# Which biaxial strain in the (010) plane gives CaZn3O4 (Amm2) the wanted volume per atom

To find the biaxial strain in the (010) plane at which the volume per atom of CaZn3O4 (Amm2) is 13.373 Å³, within 0.020 Å³, I ran a series of calculations with PBEsol in VASP. I should add that I can only run the calculations at -2, -1, 0, +1 and +2 % and at nothing in between.

The first run, at 0 %, gave 13.606 Å³. The value so far was too high, and since stretching a crystal usually gives it more volume, the next setting had to lie on the side that corrects this. I chose -1 %, which gave 13.487 Å³. From a linear estimate based on the last two runs, the target should lie near -2.0 %, so I went to the nearest available setting, -2 %, and got 13.365 Å³. Since this lies within the tolerance, the search was complete after three runs.

To keep things in one place, I have collected all of those runs below, in the order they were made.

```
strain (%)  volume per atom (Å³)
0                         13.606
-1                        13.487
-2                        13.365
```